For GaB2PN2 (Cm), which pressure brings the lattice parameter a to 13.147 Å, within 0.080 Å? We calculate it with rev-vdW-DF2, using VASP. Any run has to use one of 0, 5, 10 and 15 GPa. Settings in between are not available.

The first run, at 5 GPa, gives 13.994 Å. So far the result is too high. The physics helps here: pressure usually shortens the lattice parameters. Following that, we run 10 GPa and obtain 13.539 Å. Fit a straight line to the last two results and the target lands at roughly 14.3 GPa. At 15 GPa, the nearest setting, we get 13.180 Å. That lands within the tolerance around the target 13.147 Å, and we stop.